The question here concerns Pt (fcc): for what pressure is its density equal to 22.3 g/cm³, within 0.1 g/cm³? I address it with PBEsol, as implemented in GPAW 26.7.0. Calculations are available only at the following settings: 0, 3, 6 and 12 GPa.

I started the search at 6 GPa, where the value comes out as 21.9 g/cm³. The search has so far produced a value that is too low. As pressure raises the density, the setting to try next is 12 GPa. Its result is 22.3 g/cm³. This meets the target of 22.3 g/cm³ within the tolerance, which concludes the search.